Which of 10 crystals that contain aluminium has an effective hole mass of 0.245 mₑ, to within 0.040 mₑ? To answer this, the effective hole mass is calculated for one candidate at a time, with PBEsol in Quantum ESPRESSO.

Previous calculations provide the band gap of each candidate, and the table below gathers them together.

| candidate | band gap (eV) |
|---|---|
| Al2In3P5 (R3m) | 1.145 |
| InAlN2 (Pca2_1) | 1.550 |
| Sc2AlGa3N6 (Cm) | 2.372 |
| AlBO3 (R-3c) | 5.796 |
| ZrAl2PbO6 (R32) | 2.113 |
| Al4GaP5 (Imm2) | 1.450 |
| YAl2InN4 (Pmm2) | 1.218 |
| CdAl2O4 (Cmcm) | 2.641 |
| ZrAl2Ru (F-43m) | 0.298 |
| YScAl2N4 (P4/mmm) | 0.374 |

Since earlier results for crystals that contain aluminium show the effective hole mass mostly to be larger when the band gap is larger, the candidates are chosen with this in mind. The search begins with Sc2AlGa3N6, for which the calculation gives 0.749 mₑ. As the result lies above the target, the next choice is YScAl2N4, with a smaller band gap of 0.374 eV. It gives 0.268 mₑ. This crystal is therefore the one we were looking for, and no further candidates need checking.